The lattice parameter c of Ru (hcp) is to reach 4.1930 Å, within 0.0020 Å, by a suitable choice of pressure. Calculations with LDA in SIESTA find it. The available settings are limited to 0, 2.5, 5, 7.5 and 10 GPa.

Start at 7.5 GPa: the result is 4.2008 Å.

The value is too high. We know that pressure usually shortens the lattice parameters, so 10 GPa is the setting to try, and it yields 4.1938 Å.

This lies within the tolerance, so the search ends after two runs.